We look for a maximum zone-centre phonon frequency without LO shift of 270.1 cm⁻¹, within 20.0 cm⁻¹, among 10 crystals that contain tin. Each candidate is calculated separately. The method is r2SCAN+rVV10, the unnamed program.

The table shows the mean nearest-neighbour distance for each candidate. These values come from earlier calculations.

| candidate | structure | mean nearest-neighbour distance (Å) |
|---|---|---|
| SnSe | Pnma | 2.755 |
| HfSnS4 | P2/m | 2.546 |
| Sc2SnTe4 | R-3m | 2.951 |
| PtSnTe4 | P-3m1 | 2.839 |
| Sn3TeSe5 | R3 | 2.733 |
| Sn2SeS | Pmn2_1 | 2.687 |
| NbSn3S8 | P-3m1 | 2.525 |
| Sn3PbO8 | Cmmm | 2.064 |
| ZnSn3O4 | I4mm | 2.075 |
| Ti2ZnSn | Pmmm | 2.773 |

Earlier results hold a useful hint for crystals that contain tin. Those with a larger mean nearest-neighbour distance tend to have a lower maximum zone-centre phonon frequency without LO shift. So the mean nearest-neighbour distance guides the search.

The first candidate is Sn3TeSe5. Its maximum zone-centre phonon frequency without LO shift comes out as 240.6 cm⁻¹. Too low. We need a smaller mean nearest-neighbour distance, so we take Sn2SeS (2.687 Å). It gives 265.4 cm⁻¹. So this is the crystal we were looking for.